At which pressure does the Poisson's ratio of BaSe (rock salt) reach 0.2655, within 0.0030? I answer this with PBEsol calculations in Quantum ESPRESSO 7.5. Runs are available at 0, 1, 2 and 4 GPa and at no other settings.

The first run, at 2 GPa, gives 0.2835. This is too high. A single run does not tell me the direction, so I add a run at 1 GPa and get 0.2719. A straight line through the last two runs reaches the target at about 0.4 GPa. The nearest available setting is 0 GPa, which gives 0.2588. Outcome: no suitable setting. 0 GPa and 1 GPa are neighbouring settings whose results enclose 0.2655, but each misses the tolerance. Best of the two is 1 GPa (0.2719). By linear interpolation the target would be met at about 0.5 GPa.